**Matching a set elastic constant C12 within crystals that contain iodine**

Which of these 10 crystals that contain iodine has an elastic constant C12 of 4 GPa, within 1 GPa? We find out by calculating one candidate after another with PET-OMat-S+D3(BJ) in UPET. For every candidate, the formation energy is available from earlier calculations. They are listed below.

```
candidate,formation energy (eV/atom)
Cd2AsI (R3m),-0.2703
LuCuSbI (P3m1),-0.3279
CsTlICl (P4mm),-1.5176
Cd2PI (R3m),-0.2646
TiPbI6 (R3),-0.9952
LuCuAsI (P3m1),-0.5519
HgICl (P-4m2),-0.6766
Rb2ICl (P4/mmm),-1.9398
BiSbI6 (R3),-0.7317
ZnPbI4 (P3m1),-0.8203
```

In earlier results for crystals that contain iodine, formation energy and elastic constant C12 mostly rise together: a higher formation energy, a higher elastic constant C12. That tells us where to look.

First candidate: CsTlICl. Its elastic constant C12 comes out at 16 GPa. Too high, so we go to a lower formation energy: Rb2ICl (-1.9398 eV/atom), which gives 5 GPa. This is the crystal that was sought, with a value matching 4 GPa.